At which share of Cd replaced by Hg does the lattice parameter a of CdCN2 (R-3m) reach 6.32 Å, within 0.01 Å? This is answered by calculations with HSE06 in VASP. We can perform runs at 0, 33.3, 66.7 and 100 %, but at no other settings.

The first run, at 33.3 %, gives 6.25 Å. The result falls short of the target. With only one run the direction is unclear, so 0 % is tried as a second point and gives 6.20 Å. A linear estimate from the last two points puts the target near 80 %, so the run is made at 66.7 %, the closest setting available, and gives 6.32 Å. That is within the tolerance, and no further run is needed.